The task is to pick, from 12 crystals of three elements, the one whose Fermi velocity is 6.65 ×10⁵ m/s within 0.20 ×10⁵ m/s. We work through the candidates one by one, using vdW-DF-cx in SIESTA. The structures used here were relaxed beforehand with PBEsol, another method.

We already have the mean atomic mass for all the candidates, as listed here.

```
candidate  structure  mean atomic mass (u)
ZrWSi2          Pmmm                  82.8
TiTaSi2        P-6m2                  71.2
Zn2NiPt         Pmmm                  96.1
ZrNbSi2         Pmmm                  60.1
AlAuTe2          R3m                 119.8
CuBiO2          P4mm                  76.1
VCrSe2         P-3m1                  65.2
TlAgSe2         R-3m                 117.5
LuPtSn2       P4/mmm                 151.9
GaFe2Au       P4/mmm                  94.6
LuCd2Pt       P4/mmm                 148.7
FeCo2Ge      Heusler                  61.6
```

When we look at earlier results for crystals of three elements, a higher mean atomic mass tends to go with a higher Fermi velocity. That gives us a sensible way to choose.

We start with Zn2NiPt. The calculation gives 8.17 ×10⁵ m/s. Too high. The next candidate should have a lower mean atomic mass, so we take TiTaSi2, at 71.2 u, and get 6.64 ×10⁵ m/s. This lies within the tolerance, so the search ends with this crystal.